Which of 11 crystals that contain arsenic has a minimum direct gap of 0.59 eV, within 0.04 eV, is settled here by calculating the candidates one after another with PBE+D3 in SIESTA 5.4.2.

Listed in the following table is the volume per atom of each candidate, as obtained in earlier calculations.

| candidate | structure | volume per atom (Å³) |
|---|---|---|
| Al3SbAsP | Imm2 | 24.531 |
| Mg3AsP | Pmm2 | 22.919 |
| CaCd2As2 | P-3m1 | 23.661 |
| Al2SbAs | P3m1 | 26.712 |
| Ga3SbAsP | Imm2 | 24.652 |
| Ga5As3P2 | R3m | 22.494 |
| As2IBrO2 | P4mm | 19.585 |
| Al3As2P | Imm2 | 22.457 |
| AlGa4SbAs4 | I-4m2 | 24.746 |
| Ga2In3AsP4 | R3m | 24.726 |
| Ga3AlAs4 | P3m1 | 23.723 |

Within crystals that contain arsenic, earlier results show that the minimum direct gap is mostly smaller where the volume per atom is larger. This tendency guides the selection.

For As2IBrO2, the first candidate, the minimum direct gap comes out as 1.07 eV.

To bring the value down, the next candidate is Al3As2P, whose volume per atom is larger at 22.457 Å³. The result is 1.63 eV.

With Al3As2P, the result departs from the target rather than approaching it, so volume per atom does not account for everything. The search proceeds. With the value too high, Al2SbAs follows, having a larger volume per atom of 26.712 Å³. It gives 0.58 eV.

With this result inside the tolerance, the search among crystals ends after three runs.